Aim: find the pressure at which CuPd (CsCl type) has a volume per atom of 12.26 Å³, within 0.05 Å³. Method: PBEsol, run in VASP. The available settings are 0, 4, 8, 12 and 16 GPa, and no others.

The first run, at 16 GPa, gives 12.10 Å³. The value so far is too low. Since pressure lowers the volume per atom, the next setting is 8 GPa, on the side this points to. It gives 12.51 Å³. A straight line through the two latest points meets the target at roughly 12.9 GPa. Next is 12 GPa, the nearest available, giving 12.29 Å³. This is close enough, and the search ends.